We look for a crystal with an electron affinity of 4.09 eV, within 0.08 eV, among 11 single layers. Candidates are calculated one at a time with r2SCAN+rVV10, using VASP 6.6.1. Before these calculations, the structures were relaxed with PBE+D3(BJ).

Previous calculations provide the band gap for all candidates, summarised here.

```
candidate  band gap (eV)
ZnCl2                5.3
PtSe2                1.5
Pt2SnSe6             1.2
WMoO4                1.3
Sc2CdSe4             1.6
Sb2S2IBr             2.1
SbAsI6               2.3
CdI2                 2.9
GeSn3Se8             0.6
MnC2O6               2.0
SnPbI6               1.0
```

For single layers, earlier results indicate that the electron affinity is mostly smaller where the band gap is larger. The choice of candidates follows this trend.

First, WMoO4 is calculated, giving 5.64 eV.

That is too high. A candidate with a larger band gap is needed, so SbAsI6 (2.3 eV) comes next and gives 3.93 eV.

A straight line through the last two results puts the target at a band gap of about 2.2 eV. Of the candidates left, Sb2S2IBr comes nearest, at 2.1 eV, and it gives 3.79 eV.

Against expectation, Sb2S2IBr lies further from the target. The band gap alone does not decide the outcome, so the search goes on. Since the value is too low, the next choice is Sc2CdSe4, with a smaller band gap of 1.6 eV. The result is 4.10 eV.

That value is close enough to 4.09 eV, so this crystal is the one sought, found after four runs.